# Bulk modulus among crystals that contain aluminium

Among 9 crystals that contain aluminium, the target is a bulk modulus of 92 GPa to within 5 GPa. Calculations use SG4 in VASP and treat one candidate at a time.

Earlier calculations already provide the mean nearest-neighbour distance for each candidate. These values are:

| candidate | structure | mean nearest-neighbour distance (Å) |
|---|---|---|
| MgAlGaO4 | Imma | 1.9391 |
| Sc2AlGa | P4/mmm | 2.8882 |
| MgAl2O4 | spinel | 1.9240 |
| AlAgTe2 | P-4m2 | 2.6669 |
| AlTlAsP | R3m | 2.4358 |
| AlIn3O4 | Amm2 | 2.0121 |
| AlCuTe2 | Pmn2_1 | 2.5428 |
| Al4GaAs3P2 | I-4m2 | 2.4093 |
| Mg2Al3GaO8 | R-3m | 1.9315 |

Earlier results for crystals that contain aluminium show that those with a larger mean nearest-neighbour distance mostly have a lower bulk modulus. This guides the choice of candidates.

1. For AlAgTe2, the first candidate, the bulk modulus comes out at 50 GPa.
2. Since the value is below the target, the next candidate has a smaller mean nearest-neighbour distance: Al4GaAs3P2 at 2.4093 Å, giving 78 GPa.
3. That is too low, so a crystal with a smaller mean nearest-neighbour distance comes next: AlIn3O4, with a mean nearest-neighbour distance of 2.0121 Å. It gives 95 GPa.

This is the crystal the search was looking for.